**Crystals that contain lithium: screening by elastic constant C44**

Candidates are 12 crystals that contain lithium. Want elastic constant C44 at 70 GPa, within 3 GPa. PBEsol in the unnamed plane-wave code, one at a time. Below is the mean nearest-neighbour distance for every candidate, taken from earlier calculations.

```json
[
  {"candidate": "LiCdAgSiS4", "structure": "I-4", "mean nearest-neighbour distance (Å)": 2.266},
  {"candidate": "Li2TaNbO6", "structure": "P4/m", "mean nearest-neighbour distance (Å)": 2.047},
  {"candidate": "LiTi2", "structure": "P6_3/mmc", "mean nearest-neighbour distance (Å)": 2.634},
  {"candidate": "LiMg2GaS4", "structure": "I-42m", "mean nearest-neighbour distance (Å)": 2.343},
  {"candidate": "Li2WGeO6", "structure": "P4/m", "mean nearest-neighbour distance (Å)": 1.976},
  {"candidate": "Li7NbO6", "structure": "R3", "mean nearest-neighbour distance (Å)": 1.919},
  {"candidate": "Li2NbSbO6", "structure": "R-3", "mean nearest-neighbour distance (Å)": 1.969},
  {"candidate": "LiNbO3", "structure": "R3c", "mean nearest-neighbour distance (Å)": 1.916},
  {"candidate": "Li2NbSbO6", "structure": "P4/m", "mean nearest-neighbour distance (Å)": 2.045},
  {"candidate": "Sr2Li2SeSF2", "structure": "P4mm", "mean nearest-neighbour distance (Å)": 2.460},
  {"candidate": "LiGd", "structure": "CsCl type", "mean nearest-neighbour distance (Å)": 3.197},
  {"candidate": "Na2LiCuTe2", "structure": "P-6m2", "mean nearest-neighbour distance (Å)": 2.814}
]
```

We pick using a trend seen before in crystals that contain lithium. Those with a larger mean nearest-neighbour distance mostly have a lower elastic constant C44. The trend is not assumed beyond crystals that contain lithium.

1. First calculation, Li2WGeO6: 94 GPa.
2. Over target, so larger mean nearest-neighbour distance next. Candidate LiCdAgSiS4, mean nearest-neighbour distance 2.266 Å. Result: 22 GPa.
3. Linear estimate for mean nearest-neighbour distance: 2.073 Å. Li2TaNbO6 is closest among those left, with 2.047 Å. Value 69 GPa.

This is the crystal we were looking for. The search ends.